For InSe (R3m) I look for the pressure that brings the volume per atom to 27.19 Å³ within 0.20 Å³. The runs are r2SCAN+D3(BJ) calculations done in VASP 6.6.1. Calculations can be done at 0, 1.5, 3 and 4.5 GPa and at no other settings.

I start at 0 GPa and obtain 29.53 Å³. The value so far is too high. Since pressure lowers the volume per atom, I move to 1.5 GPa, which gives 28.14 Å³.

Drawing a straight line through the two latest results, I expect the target at roughly 2.5 GPa. The nearest setting I can use is 3 GPa. It gives 27.16 Å³. This result lies close enough to 27.19 Å³, and the search ends after three runs.